The search covers 13 films that contain sulfur and stops at one whose ionisation energy is 2.47 eV, within 0.07 eV. Calculations use WC in SIESTA, one candidate per run. Values of the mean nearest-neighbour distance, known from earlier calculations, are available for every candidate:

| candidate | crystal structure | film | mean nearest-neighbour distance (Å) |
|---|---|---|---|
| ZnCu2GeSe2S2(010) | Pmn2_1 | 13.2 Å | 2.2950 |
| HgS(10-10) | wurtzite | 10.8 Å | 2.5041 |
| Ge4SnTe4S(11-20) | R3m | 6.3 Å | 2.6637 |
| SnPbSeS(11-20) | R3m | 12.6 Å | 2.7301 |
| La3B3S2O7(010) | – | 8 Å, S at the surface | 1.6449 |
| CuInS2(110) | I-42d | 7.9 Å | 2.3064 |
| KAuS(100) | Cmcm | 15.7 Å | 2.6100 |
| Rb2S(111) | – | 9 Å, Rb at the surface | 3.3129 |
| SnS2(110) | I-42d | 13.6 Å | 2.4008 |
| CdS(10-10) | P6_3mc | 3.6 Å | 2.4622 |
| SnS(110) | Pnma | 7.5 Å | 2.6452 |
| Cd4PbS5(010) | C2/m | 7.8 Å | 2.5644 |
| Cd3Se2S(10-10) | – | 11 Å, S at the surface | 2.5424 |

The choice of candidate follows a trend from earlier results for films that contain sulfur: where the mean nearest-neighbour distance is larger, the ionisation energy is mostly lower.

1. The search starts with Cd4PbS5(010), which gives 4.92 eV.
2. The result lies above the target. Next is Rb2S(111), whose mean nearest-neighbour distance of 3.3129 Å is larger, and the calculation gives 2.50 eV.

This crystal meets the target of 2.47 eV, found after two runs.